The task is to find, among 11 films with (001) faces, one whose surface energy is 1.899 J/m² within 0.100 J/m². The surface energy comes from PBE calculations in VASP, run for one candidate at a time.

The table lists the mean nearest-neighbour distance for each candidate, as obtained in earlier calculations.

```
candidate     crystal structure    film  mean nearest-neighbour distance (Å)
Al2Ni(001)                 Immm  12.0 Å                               2.5629
TaSi2(001)               I4/mmm   8.2 Å                               2.5612
HfO2(001)                  Pnma   6.5 Å                               2.0399
WMo2(001)                  Fmmm  13.4 Å                               2.6934
Sr(001)                     fcc  12.0 Å                               4.2349
SnSe(001)             rock salt  12.0 Å                               2.7674
Ta2NbC3(001)               Immm   9.5 Å                               2.1747
HfTa2C3(001)               Immm  19.2 Å                               2.2298
PdSn4(001)                 Ccce  13.1 Å                               2.7408
Mg2Zn(001)                 C2/c  12.4 Å                               2.9272
ScTaO4(001)                P2/c  10.3 Å                               1.9419
```

In earlier results for films with (001) faces, the mean nearest-neighbour distance and the surface energy mostly move in opposite directions. A larger mean nearest-neighbour distance therefore points to a lower surface energy, and that guides the choice.

1. I started with Ta2NbC3(001) and got a surface energy of 3.272 J/m².
2. To bring the value down, the next candidate has a larger mean nearest-neighbour distance: Mg2Zn(001) (2.9272 Å). The result is 0.580 J/m².
3. Linearly, the last two results point to a mean nearest-neighbour distance near 2.5585 Å. The next candidate is TaSi2(001), whose mean nearest-neighbour distance of 2.5612 Å is nearest, and it gives 1.896 J/m².

The value is acceptably close to 1.899 J/m², which makes this crystal the answer.